The question is which share of In replaced by Al brings the density of In4Sb2AsP (Pm) to 4.69 g/cm³, within 0.08 g/cm³. Calculations with PET-OMat-S+D3(BJ) in UPET 0.3.1 answer it. Runs are available only at 0, 37.5, 62.5, 87.5 and 100 %.

Starting at 0 %, the calculation gives 5.44 g/cm³. Run one sat at the edge of the available settings and came out too high. With one side left to search, 62.5 % is next. Result: 4.53 g/cm³. Target between 0 % and 62.5 %. Intermediate run at 37.5 %: 4.94 g/cm³. The search ends without a match. Settings 37.5 % and 62.5 % are adjacent and bracket the target of 4.69 g/cm³. Neither result is within tolerance. Closest: 62.5 %, with 4.53 g/cm³. A straight line between them gives about 53 %.

All runs described above are listed below in the order performed.

```
share replaced (%)  density (g/cm³)
0                              5.44
62.5                           4.53
37.5                           4.94
```